### Setting the mean nearest-neighbour distance of Sn3N4 (P6_3/m) by variation of share of Sn replaced by Ge

For Sn3N4 (P6_3/m), the share of Sn replaced by Ge is sought at which the mean nearest-neighbour distance equals 1.911 Å to within 0.020 Å. The mean nearest-neighbour distance is calculated with PET-OMAD-S using UPET 0.3.1. Only the settings 0, 16.7, 66.7, 83.3 and 100 % were available for the calculations.

The first run, at 16.7 %, gave 1.979 Å.

As the value is too high and the direction is not yet known, a second point was calculated at 83.3 %. The result was 1.851 Å.

A straight line through the last two runs reaches the target at about 52 %. The nearest available setting, 66.7 %, gave 1.865 Å.

No available setting gives a result within the tolerance. The two settings on either side of the target of 1.911 Å are 16.7 % and 66.7 %, and the closer of them is 66.7 %, which gave 1.865 Å. Linear interpolation between their results indicates a setting of about 47 %.